We want the band gap of Cd10Se9S (Cm) to be 1.04 eV, within 0.01 eV. The question is which shear strain between [010] and [100] gives this. Calculations with r2SCAN in the unnamed code answer it. The atomic positions and cells had already been relaxed with PBEsol. A calculation is possible at 0, +1.5, +3 and +4.5 %, but at no other setting.

The first setting is 0 %. The value there is 1.11 eV. The first run used a setting at one end of the range, and its value is too high. Only settings on one side remain. The next run uses +1.5 %. It gives 1.08 eV.

The last two runs define a straight line. On it, the target lies at roughly +3.5 %. The closest setting we can use is +3 %, which gives 1.04 eV. This meets the target of 1.04 eV within the tolerance. The search took three runs.